Sought: a crystal, out of 11 crystals that contain lanthanum, whose density is within 0.200 g/cm³ of 8.932 g/cm³. Method: PBE. Program: SIESTA 5.4.2. One candidate per run.

Candidates and their known mean atomic mass:

| candidate | structure | mean atomic mass (u) |
|---|---|---|
| CaLa4CdSe8 | I-4 | 95.71 |
| CsLa2AsC | P4mm | 99.53 |
| LaCdCuPd | F-43m | 105.32 |
| NaLaZn2Ag2 | Cm | 84.73 |
| LaTl3 | Cu3Au type | 188.01 |
| SrLaGaO4 | I4mm | 51.46 |
| LaAlAsP | Pmm2 | 67.95 |
| La2Pd2Bi | P4/mbm | 139.93 |
| NaLaO2 | I4_1/amd | 48.47 |
| LaNbO4 | P-4m2 | 49.30 |
| BaLiLaHf3O9 | P3m1 | 64.18 |

In earlier results for crystals that contain lanthanum, mean atomic mass and density mostly rise together, with a higher mean atomic mass corresponding to a higher density. Candidates are chosen accordingly. NaLaZn2Ag2 is taken first. Result: 6.240 g/cm³. This is too low, so a crystal with a higher mean atomic mass is next: La2Pd2Bi, with a mean atomic mass of 139.93 u. It gives 8.917 g/cm³. This is within the tolerance of the target, so this crystal is the one sought.